The target is a volume per atom of 20.86 Å³ for ScCuTeS (Pmm2), with a tolerance of 0.01 Å³. The setting varied is the strain along [001] under uniaxial stress. Each run uses PBEsol in CP2K. Calculations could be carried out at -3, -2, -1 and 0 % and at no other settings.

We begin at -3 %. The result is 20.60 Å³.

The result so far is too low. It is known that stretching a crystal usually gives it more volume. The next run therefore uses -1 %. It gives 20.77 Å³.

A straight line through the last two runs reaches the target at about +0.1 %. The nearest available setting is 0 %. It gives 20.87 Å³.

This is close enough to the target value of 20.86 Å³. The search therefore ends.